At which biaxial strain in the (001) plane does the minimum direct gap of InP (zinc blende) come to 0.930 eV, within 0.010 eV? Calculations with G0W0@PBEsol, run in VASP 6.6.1, are used to answer this. Structures were relaxed beforehand with PBEsol, not with the method used here. Only the settings -2, -1, 0, +1 and +2 % can be used for runs.

First, 0 % is tried, giving 1.179 eV.

This lies above the target. For a second point, the run at -1 % gives 1.199 eV.

The last change moved away from the target, so the other side is tried: at +1 %, 1.054 eV is obtained.

A straight line through the last two runs reaches the target at about +2.7 %. The nearest available setting, +2 %, gives 0.931 eV.

At +2 % the result, 0.931 eV, meets the target. The search stops here.